Target: band gap of Ge (P6_3/mmc) equal to 0.98 eV (tolerance 0.08 eV). Varied: thickness of a hydrogen-capped film with (11-20) faces. Method: LDA, VASP 6.6.1. The calculations use structures previously relaxed with PBEsol. The data set contains runs at 4, 6, 8 and 10 Å and at no other settings.

A first calculation at 6 Å gives 1.81 eV. Since the result exceeds the target and one run cannot show the trend, 4 Å is tried next. Result: 2.61 eV. Wrong direction. Next run at 8 Å, on the opposite side: 1.33 eV. The previous step was too small. Going further, to 10 Å, gives 1.02 eV. That lies within the tolerance, so no further runs are made.